The biaxial strain in the (001) plane at which TiNbRu2 (Pmma) reaches the wanted volume per atom

In this part we want to find the biaxial strain in the (001) plane at which the volume per atom of TiNbRu2 (Pmma) reaches 15.55 Å³, within 0.03 Å³. To answer this we ran calculations with PBE in VASP 6.6.1. The calculations could be done at -2, -1, 0, +1 and +2 % only.

We started at 0 % and got 15.28 Å³.

Our current value is too low. From physics we expect that stretching a crystal usually gives it more volume. Following that, we chose +2 %, and it gave 15.57 Å³.

That lies within the tolerance of the target, so no more runs are needed.